This search goes through 11 crystals of three elements to find one with a band gap of 3.87 eV, within 0.10 eV. The band gap is calculated with r2SCAN in the unnamed code, one candidate at a time. The mean atomic mass of each candidate is already known, as listed in the table below.

```
candidate             mean atomic mass (u)
SrH2O2 (Pnma)                         24.3
LiTaO3 (R3c)                          47.2
GaInP2 (P-4m2)                        61.6
HfSiO4 (P-4m2)                        45.1
LaH3O3 (P6_3/m)                       27.1
Al4SbP3 (P-4m2)                       40.3
CdAl2O4 (spinel)                      32.9
LaCd3Co2 (P6/mmm)                     99.0
Ga4SbP3 (Pmm2)                        61.7
Al2GaN3 (Cm)                          27.6
Cs3Sc2Br9 (P6_3/mmc)                  86.3
```

Earlier results for crystals of three elements show that those with a higher mean atomic mass mostly have a smaller band gap. We can use this to guide the choice.

As a first try, Al4SbP3 gives 0.98 eV.

This is too low, so a crystal with a lower mean atomic mass is taken next: SrH2O2, with 24.3 u. It gives 4.80 eV.

A straight line through the last two results puts the target at a mean atomic mass of about 28.2 u. Among the crystals left, Al2GaN3 comes nearest (27.6 u), and it gives 3.87 eV.

This is the crystal we were looking for, so the search is finished.